# Which pressure gives LuTaO4 (P-4m2) the wanted lattice parameter a

The lattice parameter a of LuTaO4 (P-4m2) is to be brought to 3.53 Å (tolerance 0.01 Å) by varying the pressure. Each run uses PBE in VASP. Runs can be set up at 0, 5, 10, 15 and 20 GPa. Intermediate settings are not possible.

The first calculation, at 0 GPa, yields 3.58 Å. With the value too high, 10 GPa is taken next, since pressure usually shortens the lattice parameters. Obtained: 3.53 Å. That meets the target 3.53 Å within tolerance. Search stopped after two runs.